## Searching crystals of four elements for a given formation energy

This section searches 13 crystals of four elements for a formation energy of -0.628 eV/atom, with a tolerance of 0.100 eV/atom. The calculations use r2SCAN in VASP 6.6.1 and proceed candidate by candidate.

For each candidate, the mean nearest-neighbour distance is already known from previous calculations. The table below shows these values.

```
candidate     structure  mean nearest-neighbour distance (Å)
Al6GaAs6P            Cm                                2.433
TiNbAl2Ru          I4mm                                2.654
TiNbAl5Mo        P4/mmm                                2.768
SiGeSn2O8          P2_1                                1.871
MgMn6Ge5Sn        P-6m2                                2.576
Ni3IrSiGe3           Pm                                2.349
LuScIn2O6         I-42m                                2.120
ZrHf2Pb3O9         Amm2                                2.101
CaYFe2O5         P4/mmm                                2.081
Na2La2Si3O10     I4/mmm                                1.891
Ca6SiGeO2         Fm-3m                                2.551
GaSnBO4            Pnma                                1.650
Al3In5Sb5P3          Pm                                2.576
```

Earlier results for crystals of four elements show that those with a larger mean nearest-neighbour distance mostly have a higher formation energy. This trend guides the choice of the next candidate.

Starting with CaYFe2O5, we obtain -2.485 eV/atom.

This is too low, so a crystal with a larger mean nearest-neighbour distance comes next. It is TiNbAl2Ru, with a mean nearest-neighbour distance of 2.654 Å, and it gives -0.460 eV/atom.

The result exceeds the target. We therefore turn to MgMn6Ge5Sn, whose mean nearest-neighbour distance of 2.576 Å is smaller. Its value is -0.101 eV/atom.

The result for MgMn6Ge5Sn moved away from the target, against the rule of thumb. The mean nearest-neighbour distance is evidently not all that counts. The search continues. The next candidate, Al6GaAs6P, has a smaller mean nearest-neighbour distance of 2.433 Å, since the last result was too high. It gives -0.620 eV/atom.

The target is reached with Al6GaAs6P, which gives -0.620 eV/atom.